Our goal is a crystal with a mean nearest-neighbour distance of 1.8266 Å, within 0.0400 Å, among 14 crystals that contain aluminium. With CHGNet 0.3.0 in the chgnet package, we calculate one candidate at a time until we find one.

The mean atomic mass of every candidate is known in advance and is given in the following table.

| candidate | structure | mean atomic mass (u) |
|---|---|---|
| Al2GeO4F2 | Pnma | 25 |
| ScZn2Al3O8 | R-3m | 27 |
| Al2O3 | C2/m | 20 |
| Al2GaInP4 | Pm | 45 |
| TiAl3 | I4/mmm | 32 |
| AlNi2Ag | F-43m | 63 |
| MgAl2SnO6 | R32 | 29 |
| AlCuSe2 | I-42d | 62 |
| GaAl3N4 | Cm | 26 |
| LaYAl2S6 | R32 | 47 |
| TiAl | P4/mmm | 37 |
| Sc3AlN4 | C2/m | 27 |
| Al3InP4 | P-43m | 40 |
| GaAlAs2 | R3m | 62 |

Since earlier results for crystals that contain aluminium show that those with a higher mean atomic mass mostly have a larger mean nearest-neighbour distance, we let the mean atomic mass guide our choice.

1. Our first choice is AlNi2Ag. Its mean nearest-neighbour distance is 2.5712 Å.
2. Since we are above the target, the next candidate should have a lower mean atomic mass. We choose MgAl2SnO6, whose mean atomic mass is 29 u, and get 1.9308 Å.
3. From the last two results, a linear estimate gives a mean atomic mass of roughly 23 u. Among the candidates left, Al2GeO4F2 is nearest with 25 u. The result is 1.7992 Å.

This matches the target of 1.8266 Å, so the search stops after three runs.